The task is to find, among 11 crystals that contain lanthanum, a crystal whose band gap is 3.694 eV within 0.200 eV. Each candidate is computed in turn with PBEsol in Quantum ESPRESSO. We start from the mean atomic mass, which is known for all candidates:

\begin{tabular}{lrr}
\hline
candidate & structure & mean atomic mass (u) \\
\hline
LaFeSi & P4/nmm & 74 \\
La3In4Cl & I4/mcm & 114 \\
LaYSi2O7 & C2/c & 36 \\
LaYTa2O8 & Cm & 60 \\
BaLaCd4 & F-43m & 121 \\
LaVO4 & I4\_1/a & 42 \\
LaB2ClO4 & P-1 & 32 \\
La3In4BiO12 & Pm & 64 \\
La2Sc3N5 & Immm & 48 \\
La2O3 & R-3c & 65 \\
LaRu3SiGe & P6/mmm & 90 \\
\hline
\end{tabular}

Here we rely on earlier results for crystals that contain lanthanum, in which a higher mean atomic mass mostly goes together with a smaller band gap.

A first calculation on La3In4BiO12 returns 2.860 eV. Too low, then. Next is LaYTa2O8, whose mean atomic mass of 60 u is lower, and it yields 3.684 eV. Here we have found the crystal in question, and no further run is needed.